For WSe2 (P6_3/mmc), the aim is a density of 10.05 g/cm³ within 0.02 g/cm³. The biaxial strain in the (0001) plane is varied, and each setting is calculated with GFN1-xTB in tblite. The calculations are restricted to the following settings: -2.25, -1.5, -0.75 and 0 %.

Starting at -1.5 %, we obtain 10.30 g/cm³.

Because stretching a crystal usually lowers its density, a result that is too high tells us which side of the range to try next. We therefore choose -0.75 % and obtain 10.17 g/cm³.

From a straight line through the latest two values, the target falls at roughly -0.06 %. Running the nearest setting, 0 %, gives 10.04 g/cm³.

The result is close enough to the target of 10.05 g/cm³, and the search stops after three runs.